# Searching crystals of space group P-42_1m for a target minimum direct gap

Among 9 crystals of space group P-42_1m, we want the one that reaches a minimum direct gap of 6.7 eV, within 0.2 eV. We compute the minimum direct gap with GLLB-SC in GPAW, one crystal after another. We take the crystal structures as relaxed beforehand with PBEsol, and compute everything here on top of them. For each candidate, the mean atomic mass is already known. Here it is:

```
candidate	mean atomic mass (u)
WO3	58
AlSbO4	35
BaSe3	94
TaAlO4	45
AlPO4	20
NbAlO4	31
SnSiO4	35
YAgTe2	113
GeSnO4	43
```

Among crystals of space group P-42_1m, a higher mean atomic mass mostly goes with a smaller minimum direct gap, judging by earlier results. That guides our choice here.

We begin with YAgTe2 and get 1.7 eV. Since we're below the target, we try NbAlO4, with its lower mean atomic mass of 31 u. It gives 5.3 eV. That is too low, so we pick a crystal with a lower mean atomic mass: AlPO4, at 20 u, which gives 6.6 eV. This crystal meets 6.7 eV, and we need to look no further.